Selecting from crystals of four elements by minimum direct gap

Using VASP with HSE03, we screen 8 crystals of four elements one by one for a minimum direct gap of 2.315 eV within 0.090 eV. Structures were relaxed beforehand with PBE.

Known values of mean atomic mass for all candidates are given below.

```
candidate,structure,mean atomic mass (u)
BaMoGeO6,P312,45
Pb4Te2SeS,P2/m,149
LiCuHBr,R3m,38
LiAgGeS3,P2_1,47
NaLiNb2O6,R3,31
Cs2AlCuCl6,Fm-3m,57
Li2CoRhO4,C2/m,30
ZrHf2TiO8,P-42m,52
```

Guided by earlier results, in which crystals of four elements with a higher mean atomic mass mostly show a smaller minimum direct gap, the search proceeds accordingly.

LiCuHBr is tried first, with a minimum direct gap of 3.579 eV.

To lower the result, the next candidate has a higher mean atomic mass: Cs2AlCuCl6 at 57 u, yielding 2.271 eV.

This crystal meets the target of 2.315 eV, ending the search after two runs.